Matching a target surface energy within a set of films that contain gold

We want to find, among 8 films that contain gold, one with a surface energy of 1.019 J/m² (within 0.020 J/m²). Each candidate is calculated in turn using EAM in LAMMPS.

From earlier calculations, the mean nearest-neighbour distance of each candidate is already known:

| candidate | crystal structure | film | mean nearest-neighbour distance (Å) |
|---|---|---|---|
| Ag2Au3(001) | Immm | 21.5 Å | 2.817 |
| AgAu3(100) | I4/mmm | 6.1 Å | 2.787 |
| AuPt3(111) | Cu3Au type | 6.9 Å | 2.710 |
| CuAu2(001) | C2/c | 11.4 Å | 2.653 |
| Cu3Au(111) | Cu3Au type | 10.9 Å | 2.588 |
| Au3Pd2(100) | C2/m | 8.1 Å | 2.727 |
| Au2Pd(001) | I4/mmm | 11.8 Å | 2.779 |
| AuW(110) | CsCl type | 4.5 Å | 2.756 |

Earlier results for films that contain gold suggest that a larger mean nearest-neighbour distance usually goes with a lower surface energy, and we use that to guide the choice.

For the first calculation I took AuPt3(111). The result is 1.685 J/m².

The value is above the target. A crystal with a larger mean nearest-neighbour distance is needed, so I took Ag2Au3(001) (mean nearest-neighbour distance of 2.817 Å), and it gives 0.904 J/m².

A linear estimate based on the last two results points to a mean nearest-neighbour distance of around 2.801 Å. I took AgAu3(100), whose mean nearest-neighbour distance of 2.787 Å is closest, and got 1.030 J/m².

So this is the one, and the search ends after three runs.